# Density of states near the Fermi level among crystals that contain lanthanum

Among 15 crystals that contain lanthanum, which has a density of states near the Fermi level of 0.167 states/eV per atom, within 0.030 states/eV per atom? We calculate the density of states near the Fermi level for one candidate after another with PBEsol in Quantum ESPRESSO 7.5. Values of volume per atom for the candidates, known from earlier calculations, are given in the table.

```
candidate,structure,volume per atom (Å³)
LaP,NiAs type,27.5
LaB6,Pm-3m,10.1
LaTaZn2N4,I-4m2,12.9
LaNi2P2,I4/mmm,14.9
La3AlN,Pm-3m,25.5
La2VMoN4,P-6m2,12.1
LaRu2Si2,I4/mmm,17.4
La2HgGeO6,P4/mmm,13.5
LaTe,rock salt,32.6
LaPd2P2,I4/mmm,17.1
LaAl2Ni,Cmmm,19.8
LaH3,Fm-3m,10.4
La2CuAgSi2,P-6m2,21.8
La2ZnPd,P4/mmm,24.4
La2ZrCoO6,P4/mmm,12.5
```

The choice is guided by a trend seen in earlier results for crystals that contain lanthanum: a larger volume per atom mostly comes with a higher density of states near the Fermi level.

The first run concerns LaAl2Ni and gives 0.784 states/eV per atom.

The result exceeds the target. We therefore choose LaB6, whose volume per atom is smaller (10.1 Å³), and obtain 0.125 states/eV per atom.

A straight line through the last two results puts the target at a volume per atom of about 10.7 Å³. Of the remaining candidates, LaH3 comes nearest (10.4 Å³). It gives 0.038 states/eV per atom.

LaH3 does not follow the expected trend, and its result lies further from the target. Factors other than the volume per atom play a part. We continue. Because the result is too low, we choose La2HgGeO6 next, whose volume per atom of 13.5 Å³ is larger. Its value is 0.244 states/eV per atom.

A linear estimate based on the last two runs points to a volume per atom of about 12.3 Å³. La2ZrCoO6, at 12.5 Å³, is the nearest remaining choice and gives 0.177 states/eV per atom.

Since this agrees with the target 0.167 states/eV per atom, the crystal sought has been found.